The aim is to find which of 9 crystals of space group R3m that contain carbon has a formation energy of 0.25 eV/atom, within 0.04 eV/atom. The formation energy is calculated with PET-MAD-S 1.6 in UPET, one candidate at a time. Earlier calculations provide the volumes per atom below for the candidates.

\begin{tabular}{lr}
\hline
candidate & volume per atom (Å³) \\
\hline
SnGeSiC & 18.490 \\
TiNbGeC & 13.865 \\
VWCN & 9.686 \\
Ge9C & 20.657 \\
Ge2SnPb3C2 & 23.227 \\
Si2Ge3Sn2C & 21.614 \\
ZrHfCN & 12.352 \\
SrLi4TeC & 18.053 \\
NbSiC2 & 12.194 \\
\hline
\end{tabular}

Among crystals of space group R3m that contain carbon, a larger volume per atom has mostly gone with a higher formation energy in earlier results. The search uses this as a guide. VWCN comes first and gives -0.43 eV/atom. Too low, so we move to a larger volume per atom: TiNbGeC, with 13.865 Å³, gives -0.72 eV/atom. The result for TiNbGeC runs against the rule of thumb and away from the target, showing that more than the volume per atom counts. The search goes on. Since the value falls short of the target, Ge9C follows, with a larger volume per atom (20.657 Å³) and a result of 0.27 eV/atom. The result meets the target of 0.25 eV/atom within tolerance, and the search ends with this crystal after three runs.